Our target is a lattice parameter a of 4.53 Å for Na5PF2 (P4/mmm), within 0.02 Å, and the setting to vary is the pressure. Each run is an r2SCAN+D3(BJ) calculation in VASP. Any answer has to come from a short list, since runs are available at 0, 3, 6, 9 and 12 GPa and nowhere in between.

The opening run is made at 12 GPa and returns 4.21 Å. Because pressure usually shortens the lattice parameters, a value that is too low points towards 6 GPa. Running that setting yields 4.33 Å. That moved in the right direction but fell short, so we go further, to 3 GPa, and get 4.41 Å. Drawing a straight line through the two most recent results puts the target near -1.5 GPa. We run at 0 GPa, the closest setting on offer, and get 4.52 Å. That lies within the tolerance, and no further runs are needed.